Using r2SCAN in VASP, I searched for the biaxial strain in the (0001) plane at which the density of Ti6AlSiC4 (P-6m2) equals 4.25 g/cm³, within a tolerance of 0.01 g/cm³. The calculations can only be carried out at 0, +1, +2 and +3 %, so the answer is limited to these settings.

I began at 0 %, which gave 4.37 g/cm³. With the result too high, I relied on the fact that stretching a crystal usually lowers its density. That points towards +2 %, which gave 4.24 g/cm³. As this is within the tolerance, no further runs were needed. The search took two runs in total.